## Which of the crystals of three elements reaches the target band gap

Which of 12 crystals of three elements reaches a band gap of 2.8 eV within 0.3 eV? We answer this by calculating each candidate in turn with mBJ in VASP 6.6.1. The crystal structures stem from an earlier HSE06 relaxation. The table lists the mean atomic mass of each candidate, which is already known.

| candidate | mean atomic mass (u) |
|---|---|
| CaZrO3 (I4/mcm) | 35.9 |
| SiGe5N8 (Pm) | 35.9 |
| HfSiO4 (I4_1/amd) | 45.1 |
| ScAgO2 (R-3m) | 46.2 |
| Ca6SeS5 (P-62m) | 40.0 |
| SiGeO4 (I-4) | 27.5 |
| GeCO4 (I-4) | 24.8 |
| Mg5HgO6 (P-6m2) | 34.8 |
| B2SbAs (P-4m2) | 54.6 |
| B4As3P (Cm) | 37.4 |
| SiPbO3 (cubic perovskite) | 56.7 |
| ZnSiO3 (R3c) | 28.3 |

Earlier work on crystals of three elements shows the band gap mostly falling as the mean atomic mass rises, so candidates with a higher mean atomic mass are expected to have a smaller band gap. For ZnSiO3, the first candidate, we obtain a band gap of 5.6 eV. Since the value lies above the target, we choose a higher mean atomic mass and calculate Ca6SeS5 (40.0 u), which gives 3.5 eV. A linear estimate from the last two results suggests a mean atomic mass of about 43.9 u. Among those left, HfSiO4 is closest with 45.1 u. Its result is 7.1 eV. The result for HfSiO4 moves away from the target, against the rule of thumb, so the mean atomic mass is not all that counts. The search goes on. Since the value lies above the target, we choose a higher mean atomic mass and calculate SiPbO3 (56.7 u), which gives 2.3 eV. A linear estimate from the last two results suggests a mean atomic mass of about 55.5 u. Among those left, B2SbAs is nearest, at 54.6 u. Its result is 1.0 eV. The rule of thumb fails for B2SbAs, whose result moves away from the target, showing that the mean atomic mass does not settle everything. The search proceeds. Since the value lies below the target, we choose a lower mean atomic mass and calculate ScAgO2 (46.2 u), which gives 2.9 eV. This crystal meets 2.8 eV, and the search concludes.